### The biaxial strain in the (001) plane required for a chosen in-plane stress in Co3NiSi8 (C2/m)

Our task is to locate the biaxial strain in the (001) plane that brings the in-plane stress of Co3NiSi8 (C2/m) to -1.68 GPa, within 0.30 GPa, by means of PBEsol calculations in VASP. Only the settings -1, -0.5, +0.5 and +1 % may be used for runs. Intermediate values are not accessible.

Starting at +1 %, we obtain 2.73 GPa.

Because more stretching needs more tensile stress, a result that is too high tells us on which side of the current setting to look. The next run uses -0.5 % and yields -1.47 GPa. This lies within the tolerance of the target, and the search ends here after two runs.